The aim here is to find the strain along [001] under uniaxial stress at which RbGeI2Br (Cm) has a density of 4.202 g/cm³, to within 0.006 g/cm³. The runs were done with PBEsol in VASP 6.6.1. Bear in mind that we can only look at 0, +1.2, +2.4 and +3.6 %, since those are the settings for which runs can be done here.

Starting from +2.4 %, the first result is 4.121 g/cm³. The value so far is too low. Since stretching a crystal usually lowers its density, the next setting to try is +1.2 %, which gives 4.164 g/cm³. A straight-line estimate through the last two runs lands at about +0.1 %. Since 0 % is the nearest available setting, that was run next, giving 4.204 g/cm³. The search is finished: the result lies within the tolerance, reached in three runs.